I search 11 crystals of space group R3m for a mean nearest-neighbour distance of 2.1050 Å ± 0.0300 Å, calculating one candidate after another with SCAN in VASP. Known values of the mean atomic mass for the candidates:

| candidate | mean atomic mass (u) |
|---|---|
| V2NiRuSi2 | 53.0 |
| Zr4NiPt3Ge4 | 108.3 |
| TiMoC | 51.9 |
| V2NiPtSi2 | 68.6 |
| Tl3AsSe3 | 132.1 |
| KBrO3 | 33.4 |
| Hg5Se4S | 135.1 |
| Nb2AlC | 56.2 |
| InAlSb2 | 96.3 |
| KNbO3 | 36.0 |
| TiCrC | 37.3 |

I rely on a trend from earlier results for crystals of space group R3m: those whose mean atomic mass is higher mostly have a mean nearest-neighbour distance that is larger.

Starting with Zr4NiPt3Ge4, I obtain 2.5940 Å. The result is above the target. Next is TiCrC, whose mean atomic mass is lower at 37.3 u. It gives 2.0013 Å. A linear estimate places the target at about 49.7 u in mean atomic mass. Among the remaining crystals, TiMoC (51.9 u) is nearest. Its result is 2.1014 Å. This crystal meets the target, which ends the search after three runs.